Matching a wanted elastic constant C11 among crystals of space group F-43m that contain magnesium

Using PET-MAD-S 1.6 in UPET 0.3.1, I searched 15 crystals of space group F-43m that contain magnesium for an elastic constant C11 of 51.4 GPa, within 6.0 GPa, one calculation at a time.

For each candidate, the formation energy is known from earlier calculations. Here are the values.

```
candidate  formation energy (eV/atom)
Mg2TlCd                        0.0605
BaLaMg4                       -0.1100
MgZrInIr                      -0.4778
LuYMgOs                       -0.2190
LiMgAgSn                      -0.2656
MgCdAuSn                      -0.0429
MgZrTlIr                      -0.2307
LaYMgOs                       -0.0507
MgAgAuSn                      -0.1593
Mg2AuSn                       -0.1063
YMgScOs                       -0.2426
MgZrAlIr                      -0.6224
Mg2AlPd                       -0.4085
Mg2ZnTl                        0.1112
KMg2Ga                         0.1843
```

Earlier results offer a useful hint for crystals of space group F-43m that contain magnesium. Those with a higher formation energy mostly have a lower elastic constant C11, so I chose with that in mind.

I started with Mg2AuSn, which gives 14.5 GPa. That is too low, so next comes a crystal with a lower formation energy: YMgScOs, with -0.2426 eV/atom. It gives 145.3 GPa. The linear estimate from the last two results is a formation energy of about -0.1448 eV/atom. MgAgAuSn, with -0.1593 eV/atom, is nearest among those left and gives 55.3 GPa. That meets the target of 51.4 GPa, so this crystal is the one.